This section determines the biaxial strain in the (100) plane at which Ti6AlInC2 (Pmma) attains a density of states near the Fermi level of 0.721 states/eV per atom, within 0.007 states/eV per atom, using LDA calculations carried out in CP2K. Relaxation of the crystal structures had been carried out with PBEsol before the present calculations. Calculations are available at -1.5, 0, +1.5 and +3 % and at no other settings.

We begin at 0 %, where the calculation yields 0.677 states/eV per atom. Too low as it stands, the result leaves open which direction to take, so a second calculation follows at +3 %. It yields 0.738 states/eV per atom. Drawing a straight line through the two latest points, one expects the target at roughly +2.2 %. At +1.5 %, the nearest setting available, the calculation gives 0.705 states/eV per atom. Between +1.5 % and +3 %, two adjacent settings, the target of 0.721 states/eV per atom is passed, but both results miss it by more than the tolerance. Of these, +1.5 % comes nearest, at 0.705 states/eV per atom. Linear interpolation places the target at about +2.2 %.